This report tracks a search: we vary the share of Si replaced by Au for SiTe2 (CdI2 type) until its lattice parameter c reaches 6.700 Å within 0.010 Å, calculating with rVV10 in the unnamed plane-wave code. At present the workflow accepts just the settings 0, 5.56, 11.11 and 25 %.

The first result is 5.962 Å, at 25 %. At the outermost setting the first run gives a value that is too low. The remaining candidates all lie on one side, and the next run, with 11.11 %, gives 6.629 Å. The direction is right and the step too small. We go on to 0 % and get 6.732 Å. The last two runs define a straight line that meets the target at roughly 3.5 %. We take 5.56 %, the nearest available setting, and obtain 6.704 Å. This lies within the tolerance, and the search closes after four runs.